We search 8 crystals of space group Imma that contain oxygen for one with a band gap of 3.67 eV, give or take 0.10 eV, running AM05 in SIESTA for one candidate at a time.

Below, the table gives each candidate with its volume per atom from earlier calculations.

| candidate | volume per atom (Å³) |
|---|---|
| Mg2SnO4 | 11.962 |
| BaYO3 | 16.656 |
| LaAlO3 | 10.869 |
| SrHfO3 | 13.573 |
| MgZnSnO4 | 11.629 |
| Ca3SiO | 20.441 |
| MgZnSiO4 | 9.623 |
| BaPbO3 | 16.297 |

Earlier results for crystals of space group Imma that contain oxygen show that those with a larger volume per atom mostly have a smaller band gap. This guides the choice of candidates. First candidate: BaYO3. Its band gap comes out at 0.00 eV. Too low. We pick LaAlO3 with a smaller volume per atom of 10.869 Å³ and obtain 3.64 eV. This crystal fits 3.67 eV, so the search closes after two runs.